The task is to set the strain along [111] under uniaxial stress so that the volume per atom of ScIn3 (Cu3Au type) is 21.770 Å³, give or take 0.020 Å³. We use PBEsol calculations in Quantum ESPRESSO. The runs are limited to -3.6, -2.4, -1.2 and 0 %.

At 0 %, the first run gives 22.082 Å³. The value so far is too high. We know that stretching a crystal usually gives it more volume. So the next run used −1.2 %. It gave 21.971 Å³. From the last two runs, a straight line puts the target near −3.4 %. We use −3.6 %, which is nearest. This gives 21.773 Å³. This meets the target. The setting is −3.6 %, and the value is 21.773 Å³. The search took three runs.

All the runs described above are listed here in order.

| strain (%) | volume per atom (Å³) |
|---|---|
| 0 | 22.082 |
| −1.2 | 21.971 |
| −3.6 | 21.773 |